At which shear strain between [001] and [110] does the band gap of ZnS (zinc blende) come to 3.337 eV, within 0.006 eV? Calculations with G0W0@PBE in VASP 6.6.1 answer this. Structures: relaxed in advance with PBEsol, not with the method used for these values. The set of permitted settings is 0, +1.2, +2.4 and +3.6 %. Runs outside this set are not possible.

Run 1 at 0 %: 3.372 eV. The first run used an end setting of the range and the result was too high. Only settings on one side remain. The next run uses +1.2 %, which gives 3.337 eV. The result meets the target of 3.337 eV within tolerance. The search ends after two runs.